The mean nearest-neighbour distance of Al2GaInO6 (R3) depends on the biaxial strain in the (0001) plane. Using SevenNet-0 in SevenNet, we search for the setting that brings it to 1.916 Å, within 0.002 Å. Only the settings -2, -1, 0, +1 and +2 % can be used in the calculations.

We begin at 0 % and obtain 1.924 Å. It is known that stretching a crystal usually moves its atoms apart. With the present value too high, the search therefore continues with -2 %, and the result is 1.906 Å. The last two runs suggest, by a linear estimate, a setting of about -0.9 %. The closest one available is -1 %, and it yields 1.915 Å. With this value the target of 1.916 Å is met within the tolerance, and the search is finished.